Crystals that contain boron: looking for a chosen minimum direct gap

The question now is which of 13 crystals that contain boron has a minimum direct gap of 1.4 eV, to within 0.3 eV. I calculate the minimum direct gap with HSEsol in VASP 6.6.1, one candidate at a time. For the structures I relied on a prior relaxation with PBEsol, a separate method from the one behind these numbers.

I already know the mean atomic mass of all candidates. Here it is:

```
candidate          mean atomic mass (u)
ScBN2 (P3m1)                       20.9
AlBN2 (R3m)                        16.5
Li4BN2Cl (P4/mmm)                  12.8
AlBP2 (R3m)                        24.9
InB3P4 (P-43m)                     33.9
B4C3 (R-3m)                        11.3
Sc5BN6 (P3m1)                      26.6
LiSiBO4 (I-4)                      15.7
InBSbP (P3m1)                      69.6
AlBAs2 (R3m)                       46.9
BN (wurtzite)                      12.4
B2PN (R3m)                         16.7
ScBO3 (R-3c)                       20.8
```

I rely on a pattern seen earlier for crystals that contain boron: those with a higher mean atomic mass mostly show a smaller minimum direct gap.

I start with LiSiBO4, whose minimum direct gap comes out at 8.9 eV. Since the value lies above the target, I choose a crystal with a higher mean atomic mass. This is InBSbP (69.6 u), which gives 1.2 eV. That meets the target 1.4 eV within the tolerance, so the search ends with this crystal.